In this example, the question is which of 9 crystals of two elements has a density of 3.2 g/cm³, within 0.1 g/cm³. We calculate the density for one candidate at a time, using mBEEF in GPAW. We already know the mean atomic mass of all candidates. It is listed below.

```
candidate,structure,mean atomic mass (u)
ZrS2,CdI2 type,52
ZnS,wurtzite,49
SiC,wurtzite,20
GaN,wurtzite,42
CuO,P4_2/mmc,40
CdS,wurtzite,72
MoSe2,P6_3/mmc,85
MoTe2,P6_3/mmc,117
HfS2,CdI2 type,81
```

Among crystals of two elements, those with a higher mean atomic mass have mostly shown a higher density in earlier results. That rule guides the choice here.

1. Starting with MoSe2, the calculation yields 6.1 g/cm³.
2. That is too high, so next is a crystal with a lower mean atomic mass: SiC, at 20 u. It gives 3.2 g/cm³.

Here we have found the crystal we wanted, after two runs.